Crystals of four elements screened for longitudinal speed of sound

Target: a longitudinal speed of sound of 6.31 km/s, within 0.20 km/s. Candidates: 11 crystals of four elements. Method: PBEsol in GPAW, one candidate per run.

Values of volume per atom for each candidate, from earlier calculations, are listed below.

| candidate | structure | volume per atom (Å³) |
|---|---|---|
| MgGeCS | Pmm2 | 16.74 |
| La2LuScO6 | P-6m2 | 15.33 |
| BaSrTi2O6 | Fm-3m | 12.26 |
| AlGaIn2Se4 | Pm | 23.71 |
| TaCu3As2I2 | Cmm2 | 24.09 |
| Cs2TaNbO6 | P4/mmm | 13.76 |
| WMoSiGe3 | Amm2 | 14.50 |
| TiAlWMo | P4mm | 15.46 |
| K3NaTe2O6 | P-3 | 18.01 |
| Al4CN2O | I-42m | 10.93 |
| Li2Ga2Te3Se | Fmm2 | 27.42 |

For crystals of four elements, earlier results indicate that a larger volume per atom mostly goes with a lower longitudinal speed of sound. The next candidate is chosen on this basis. The first candidate is La2LuScO6. Its longitudinal speed of sound comes out as 5.91 km/s. Below target. Next is WMoSiGe3, with a smaller volume per atom (14.50 Å³). Result: 6.39 km/s. The result matches the target, which identifies this crystal as the one sought and ends the search.